Target: a Fermi velocity of 0.591 ×10⁵ m/s for SmO (rock salt), within 0.006 ×10⁵ m/s. The setting varied is pressure, and the Fermi velocity is calculated with PBEsol using FLEUR. All geometries come from an earlier relaxation with PBE. Only the following settings can be checked: 0, 3, 6 and 12 GPa.

A first calculation at 0 GPa returns 0.557 ×10⁵ m/s. Run one was made at the end of the range and returned too low a value. That leaves settings on one side only. 3 GPa comes next and gives 0.591 ×10⁵ m/s. That is within tolerance of the target, so the search stops here.